Control of the minimum direct gap of Zn2SeS (P3m1) through the biaxial strain in the (0001) plane

At which biaxial strain in the (0001) plane does the minimum direct gap of Zn2SeS (P3m1) come to 1.862 eV, within 0.004 eV? We answered this with r2SCAN calculations in VASP. Only -3.6, -2.4, -1.2 and 0 % are available as settings for the runs.

The first run, at -2.4 %, gives 1.914 eV. The value exceeds the target. A second run at -1.2 % gives 1.947 eV.

A straight line through the last two runs points to about -4.3 %. The run at -3.6 %, the nearest setting, gives 1.863 eV. The target was 1.862 eV, and this result is within the tolerance. The search ended after three runs.